Which of these 12 films with (110) faces that contain gold comes to a surface energy of 0.821 J/m² within 0.050 J/m²? Candidates are taken one at a time, with PBE calculations in VASP. The mean nearest-neighbour distance of each candidate is known from earlier calculations:

```
candidate,crystal structure,film,mean nearest-neighbour distance (Å)
Ni2AuIr(110),Pmmm,4.3 Å,2.547
ScAuGe(110),half-Heusler,6.7 Å,2.706
LuAu(110),CsCl type,5.0 Å,2.903
InAu(110),P4/mmm,10.7 Å,2.979
LuAuSn(110),half-Heusler,4.7 Å,2.793
TiCoAuMo(110),P4mm,4.5 Å,2.478
InAuSn(110),I4mm,9.3 Å,2.859
CdAuSb(110),half-Heusler,9.4 Å,2.834
ZnAu(110),CsCl type,11.2 Å,2.750
Fe2CoAu(110),Pmmm,8.7 Å,2.491
Ni2AuSn(110),Heusler,6.6 Å,2.636
YAu(110),CsCl type,10.2 Å,2.999
```

For films with (110) faces that contain gold, earlier data show a lower surface energy mostly accompanying a larger mean nearest-neighbour distance. That trend informs which candidate comes next.

Starting with CdAuSb(110): 0.442 J/m².

Below target, hence a candidate with a smaller mean nearest-neighbour distance: ScAuGe(110), with 2.706 Å, giving 1.331 J/m².

By a linear estimate the target sits at a mean nearest-neighbour distance of about 2.779 Å, so the next candidate is LuAuSn(110), with 2.793 Å, the nearest of those left. Result: 1.058 J/m².

Stopping here. The target was 0.821 J/m², and the results together with the guiding rule put the mean nearest-neighbour distance between 2.793 Å and 2.834 Å. No candidate still to be tried falls within that window. The nearest we got was LuAuSn(110)'s value of 1.058 J/m².